Here the biaxial strain in the (001) plane is varied until the calculated mean nearest-neighbour distance of WMo (Cmme) lies within 0.0030 Å of 2.6907 Å. All runs use SevenNet-0 in SevenNet. Runs are possible only at the following settings: -1.5, -0.75, 0, +0.75 and +1.5 %.

The initial run is made at 0 % and returns 2.7125 Å.

The value obtained so far is too high. Because stretching a crystal usually moves its atoms apart, the search moves to -0.75 %, which gives 2.6919 Å.

The result is within the tolerance, so the workflow accepts it and stops the search.